Locating the share of In replaced by Al at which InP (zinc blende) reached the desired shear modulus

The question was at which share of In replaced by Al the shear modulus of InP (zinc blende) would reach 24.93 GPa, within 0.60 GPa. Calculations with GFN1-xTB in tblite 0.8.0 were used to answer it. Only the settings 0, 50, 75 and 100 % were open to calculation.

The value obtained in the first run, at 50 %, was 28.47 GPa.

As the result lay above the target and the direction was not yet known, a second run was made at 0 %. This gave 24.67 GPa. This result met the target of 24.93 GPa within the tolerance, which ended the search after two runs.